Selecting one of the crystals that contain manganese by its net spin moment per atom

This experiment searches 11 crystals that contain manganese for a net spin moment per atom of 0.403 μB, allowing 0.050 μB either way. Each candidate is calculated separately with r2SCAN, using the unnamed plane-wave code. For each candidate, the table lists the density of states near the Fermi level obtained in earlier calculations.

| candidate | structure | DOS within 0.2 eV of the Fermi level (states/eV per atom) |
|---|---|---|
| MnAlNiRh | Pmmm | 0.3 |
| Ba2VMnO6 | Pmm2 | 0.1 |
| MnPd3 | Cu3Au type | 0.8 |
| SrMnPF | P4/nmm | 0.4 |
| MnPbO2 | Cmcm | 0.2 |
| Mn3AlIr4 | Im-3m | 0.6 |
| MnCoAuGe | F-43m | 0.4 |
| MnCo5Pt2 | I4/mmm | 0.5 |
| MnAgO2 | P6_3/mmc | 0.4 |
| MnFeNi6 | Fm-3m | 0.4 |
| MnCu3Se2S2 | Cmm2 | 0.3 |

A guide for the search comes from earlier results for crystals that contain manganese. Within this group, a higher density of states near the Fermi level mostly goes with a larger net spin moment per atom. MnPbO2 is calculated first, and its net spin moment per atom is 0.760 μB. The value is too high. We move to a lower density of states near the Fermi level and take Ba2VMnO6 (0.1 states/eV per atom), which gives 0.400 μB. This value satisfies the tolerance, and the search among the crystals stops with this one.